Crystals that contain gallium and the search for a wanted formation energy

The task is to find, among 14 crystals that contain gallium, a crystal with a formation energy of −0.3776 eV/atom within 0.0400 eV/atom. We use PET-OMAD-S in UPET and treat the candidates one by one. The table below gives the known mean atomic mass of each candidate.

| candidate | structure | mean atomic mass (u) |
|---|---|---|
| GaB5P6 | Cm | 25.8 |
| Al4GaInN6 | P3m1 | 31.4 |
| YGa5N6 | P-3m1 | 43.5 |
| ScAl2Ga4SbN8 | I-4m2 | 38.2 |
| AlGa2InAs4 | Pm | 72.6 |
| Al4GaP5 | R3m | 33.3 |
| AlGa3Bi4 | R3m | 134.0 |
| LuScGaN3 | I4mm | 55.3 |
| LiGaAs | P6_3/mmc | 50.5 |
| AlGa2InSb4 | Pmm2 | 96.0 |
| AlGaCdTe4 | I-4 | 102.8 |
| Al4GaIn5Sb8As2 | C2 | 93.8 |
| AlGa2InAsN3 | Cm | 49.8 |
| Al2GaInSb2As2 | Fmm2 | 79.0 |

Among crystals that contain gallium, a higher mean atomic mass mostly goes with a higher formation energy, as earlier results show. The search uses this relation to choose its candidates. The search starts with AlGa2InAsN3. Its formation energy is −0.3071 eV/atom. The value lies above the target. We therefore choose YGa5N6, with a lower mean atomic mass of 43.5 u, and obtain −0.3761 eV/atom. The result meets the target of −0.3776 eV/atom, so this crystal is the one sought.